## Screening crystals of four elements for formation energy

Calculations with PBE+U in VASP 6.6.1, carried out for one candidate at a time, are used to find which of 10 crystals of four elements has a formation energy of -1.24 eV/atom within 0.06 eV/atom.

Already known for all candidates is the mean atomic mass, shown in the table below.

```
candidate   structure  mean atomic mass (u)
Rb2NiSn2O6     C222_1                  51.2
NaNiOF2           P-1                  27.1
YZnCr3O8         P3m1                  33.7
Na2FeGe2O6       Fdd2                  31.2
Sr2NiB6O12        R-3                  23.4
YCo3Ni4O12       Im-3                  34.6
Ti2MnCuF11       C2/m                  28.2
V2Cd2FeO8        Cmce                  39.3
NiRhPb3O6        R-3c                  79.9
V3MnHgO10        C2/m                  37.9
```

Earlier calculations on crystals of four elements indicate that mean atomic mass and formation energy mostly rise together: a higher mean atomic mass usually accompanies a higher formation energy. The candidates are chosen accordingly.

The first candidate is Na2FeGe2O6, with a formation energy of -2.04 eV/atom.

A result below the target calls for a crystal with a higher mean atomic mass. The next candidate, V2Cd2FeO8 (39.3 u), gives -1.98 eV/atom.

As the result falls short of the target, the next candidate has a higher mean atomic mass. This is Rb2NiSn2O6, at 51.2 u, which gives -1.73 eV/atom.

A straight line through the last two results places the target at a mean atomic mass of about 74.5 u. Of the remaining candidates, NiRhPb3O6 comes closest (79.9 u) and gives -1.26 eV/atom.

This crystal thus meets the target of -1.24 eV/atom within the tolerance and ends the search after four runs.